Target: an effective electron mass of 0.73 mₑ for WSnO5 (Pmc2_1), within 0.01 mₑ. Calculations with PBE in VASP search over biaxial strain in the (100) plane. Available settings for runs: -1.6, -0.8, 0, +0.8 and +1.6 %, and none in between.

Run one: 0 %, with 0.76 mₑ. This is above the target. To find the direction, a second run follows at −1.6 %, giving 0.71 mₑ. On a straight line through the last two points, the target lies at about −0.96 %. A run at the nearest setting, −0.8 %, gives 0.73 mₑ. This is within tolerance of the target, 0.73 mₑ, and the search ends after three runs.